We looked for a crystal with an ionisation energy of 4.48 eV, within 0.20 eV, among 11 films with (001) faces. Each candidate was calculated in turn with HSE06 in VASP 6.6.1. Relaxation of the crystal structures had been carried out earlier, with PBEsol. Previous calculations supplied the band gap of all candidates, which are set out in the following table.

```
candidate     crystal structure                    film  band gap (eV)
GeSnO4(001)             P-42_1m                   6.1 Å            3.0
SnF2(001)              P4_12_12                   8.2 Å            4.6
PbSe(001)             rock salt                  15.4 Å            1.1
Rb2CaH4(001)                  –  15 Å, H at the surface            4.0
NaAsF6(001)               Fm-3m                  12.1 Å            7.5
LiAlO2(001)            P4_12_12                  14.1 Å            5.5
HfTiO4(001)                P2/c                   7.6 Å            3.8
MnWO4(001)                 P2/c                   5.0 Å            4.1
Ti2SeO3(001)                  –  9 Å, Se at the surface            2.7
NaTaO3(001)                Pnma                  10.9 Å            4.4
Ag2Te(001)               P2_1/c                   3.8 Å            0.5
```

Among films with (001) faces, a larger band gap had mostly gone with a higher ionisation energy in earlier results. The choice of candidates followed this trend. The first crystal calculated was MnWO4(001). Its ionisation energy came out at 7.32 eV. The result exceeded the target, and a candidate with a smaller band gap was chosen, Ag2Te(001) at 0.5 eV. This gave 3.95 eV. By a linear estimate through the last two results, the target lay at a band gap of about 1.1 eV. Of those not yet calculated, PbSe(001), at 1.1 eV, came closest. It gave 4.69 eV. After three runs, the search was brought to a close with no crystal found. The results gathered up to that point, read according to the guiding rule, placed the band gap of the sought crystal between 0.5 eV and 1.1 eV. No remaining candidate had a value in that interval, and the closest result had been 4.69 eV for PbSe(001).